### Searching crystals that contain germanium for a wanted band gap

This section looks for a crystal among 10 crystals that contain germanium whose band gap is 1.0 eV, give or take 0.2 eV. Candidates are calculated one by one with revPBE+D3(BJ) in CP2K.

Each candidate's mean nearest-neighbour distance has been calculated before, and the values are gathered here.

\begin{tabular}{lr}
\hline
candidate & mean nearest-neighbour distance (Å) \\
\hline
RbAlGeO4 (P6\_3) & 1.938 \\
Zn2GeP2Cl2 (C2) & 2.314 \\
KAlGeO4 (P6\_3) & 1.920 \\
GeC (zinc blende) & 1.974 \\
GeSnAsP (Cm) & 2.537 \\
Ge2CO2 (I-4m2) & 1.847 \\
Rb2GeSnIBr5 (Pmmm) & 3.055 \\
Hg2GeSnO5 (P3m1) & 2.180 \\
GeSn3O8 (C222) & 1.992 \\
Ge11Sn5 (P3m1) & 2.523 \\
\hline
\end{tabular}

Among crystals that contain germanium, earlier results indicate that the mean nearest-neighbour distance and the band gap tend to move in opposite directions. This is used to guide the choice. We begin with GeSnAsP, whose band gap comes out as 0.0 eV. With the result below the target, we try Zn2GeP2Cl2, whose mean nearest-neighbour distance of 2.314 Å is smaller. Its result is 0.4 eV. The last two results, joined by a straight line, suggest a mean nearest-neighbour distance of about 1.980 Å. The closest remaining match is GeC, with 1.974 Å, giving 1.8 eV. From a linear estimate based on the last two results, the target lies at a mean nearest-neighbour distance of about 2.168 Å. Among those left, Hg2GeSnO5 is nearest (2.180 Å) and gives 0.0 eV. A linear estimate from the last two results points to a mean nearest-neighbour distance near 2.066 Å. The nearest remaining candidate is GeSn3O8, at 1.992 Å, which yields 1.0 eV. This crystal fits the target of 1.0 eV, which ends the search.